Searching crystals of space group P3 for a given Debye temperature

Let's find a crystal among 10 crystals of space group P3 whose Debye temperature is 431 K, within 10 K. We run MACE with MACE-MPA-0 on one candidate at a time. The table below lists the mean nearest-neighbour distance for each candidate, taken from earlier calculations.

| candidate | mean nearest-neighbour distance (Å) |
|---|---|
| Ta4NbVN6 | 2.06 |
| Si9Sn2C | 2.23 |
| Ta2Nb3VN6 | 2.06 |
| Ta2VN3 | 2.02 |
| Tl2SnBiAsS6 | 2.58 |
| Ta2MoN3 | 2.05 |
| BaLi2MgAsPO8 | 1.81 |
| Hf3Ru3BiAs2 | 2.63 |
| Na2SnBiAsS6 | 2.55 |
| Ta2WN3 | 2.05 |

We can use a trend from earlier results: among crystals of space group P3, when the mean nearest-neighbour distance goes up, the Debye temperature mostly goes down. So when the Debye temperature should be lower, we pick a candidate whose mean nearest-neighbour distance is larger.

The first candidate is Ta2WN3, which gives 338 K. This is below the target. The next crystal is BaLi2MgAsPO8, whose mean nearest-neighbour distance of 1.81 Å is smaller. It gives 510 K. The result exceeds the target, so a larger mean nearest-neighbour distance is needed. Ta2VN3 has 2.02 Å and gives 430 K. That matches the target of 431 K, and we can stop after three runs.